The question is which strain along [1-100] under uniaxial stress brings the mean nearest-neighbour distance of Ga5As2P3 (R3m) to 2.400 Å, within 0.001 Å. Calculations with PBE in VASP answer it. Runs are possible only at -4.5, -3, -1.5 and 0 %.

At 0 %, the first result is 2.407 Å. So far the result is too high. Since stretching a crystal usually moves its atoms apart, the next setting is -1.5 %. It gave 2.401 Å. The result lies within the tolerance. No further runs are needed.